Solving for the pressure at which H8C14N (C2/c) reaches a target lattice parameter a

The pressure is varied for H8C14N (C2/c). The aim is a lattice parameter a of 10.05 Å, with a tolerance of 0.04 Å. VASP computes each run with rVV10. The search is limited to the settings 0, 1.5, 3, 4.5 and 6 GPa.

First run: at 0 GPa, the value is 10.81 Å.

The value so far is too high. We know that pressure usually shortens the lattice parameters. The next setting is therefore 3 GPa. It gives 10.28 Å.

The linear estimate from the last two runs is about 4.3 GPa. We run the nearest setting, 4.5 GPa. The result is 10.14 Å.

A straight line through the last two runs reaches the target at about 5.5 GPa. The nearest available setting is 6 GPa. It gives 10.03 Å.

The result is close enough to 10.05 Å. No further run is needed.

Below is the complete list of runs, in the order in which they were done.

```
pressure (GPa),a (Å)
0,10.81
3,10.28
4.5,10.14
6,10.03
```